# Finding the pressure at which MgZnO2 (P3m1) reaches a target minimum direct gap

The aim was to find the pressure that brings the minimum direct gap of MgZnO2 (P3m1) to 1.589 eV, within a tolerance of 0.007 eV, on the basis of PBE calculations carried out in Quantum ESPRESSO. Runs can be carried out only at 0, 2.5, 5, 7.5 and 10 GPa, with no intermediate settings.

Starting at 0 GPa, we obtain 1.528 eV. With the first run placed at one end of the range of settings and its result too low, all remaining candidates lie on a single side. Among them, 5 GPa comes next, and it gives 1.605 eV. Since the target falls between the values at 0 GPa and 5 GPa, we chose 2.5 GPa, which lies in between, and obtained 1.568 eV. No available setting reproduces 1.589 eV within the tolerance. The results for the neighbouring settings 2.5 GPa and 5 GPa enclose the target, and the one for 5 GPa, 1.605 eV, comes closest. Interpolating linearly between them places the target at about 3.9 GPa.

A full record of these runs, arranged in the order in which they were performed, is given in the table that follows.

```
pressure (GPa)	minimum direct gap (eV)
0	1.528
5	1.605
2.5	1.568
```